At what biaxial strain in the (11-20) plane does Mg2TeS (P3m1) have an in-plane stress of 1.2 GPa, within 0.1 GPa? MACE-MPA-0+D3(BJ) runs in MACE 0.3.16 are used to find out. Runs are possible only at -2, -1, +1 and +2 %.

Starting at −1 % yields −0.4 GPa. The value so far is too low. Since more stretching needs more tensile stress, the next setting is +1 %. It gives 0.6 GPa. By a linear estimate, the target lies near +2.2 %. The next run uses the nearest setting, +2 %, and returns 1.2 GPa. Close enough to 1.2 GPa. The search stops after three runs.